# Finding a crystal with a chosen degree of spin polarisation near the Fermi level among crystals that contain sulfur

Among 9 crystals that contain sulfur, we are looking for one whose degree of spin polarisation near the Fermi level is 6.6 %, to within 1.0 %. Each candidate is calculated in turn with vdW-DF-C09 in SIESTA 5.4.2. All calculations start from crystal structures relaxed with PBE+D3(BJ). The following table gives the known mean atomic mass for every candidate.

```
candidate         mean atomic mass (u)
ReWSeS3 (P3m1)                    90.9
V2SeS3 (P3m1)                     46.2
VReTeS3 (P3m1)                    76.8
ReMoSeS3 (P3m1)                   76.2
TaReSe2S2 (P3m1)                  98.2
ZrVSe2S2 (Pm)                     60.7
V2Se3S (P3m1)                     61.8
TaReSeS3 (P3m1)                   90.4
VFeTe2S2 (Cm)                     71.0
```

Earlier results show that, for crystals that contain sulfur, the degree of spin polarisation near the Fermi level is mostly lower where the mean atomic mass is higher. This is the rule we use to pick candidates.

Our first calculation is for V2Se3S, with a result of 35.7 %. Too high. The next candidate should have a higher mean atomic mass, so we pick ReMoSeS3, with 76.2 u, and get 6.7 %. This is the crystal we were looking for.